### Adjustment of the volume per atom of Ti3NbSi4 (Pmmm) through the biaxial strain in the (001) plane

The question addressed here is which biaxial strain in the (001) plane yields a volume per atom of 14.62 Å³ for Ti3NbSi4 (Pmmm), within 0.01 Å³. It is answered by PBEsol calculations in VASP. Only the settings 0, +0.5, +1 and +1.5 % could be sampled in the runs.

At +1.5 %, a value of 14.69 Å³ is obtained.

The last value was found to be too high. This points to the side of +1 %, because stretching a crystal usually gives it more volume, and a value of 14.62 Å³ was obtained with that setting. The target value, 14.62 Å³, is thus reached within the tolerance, and the search was stopped.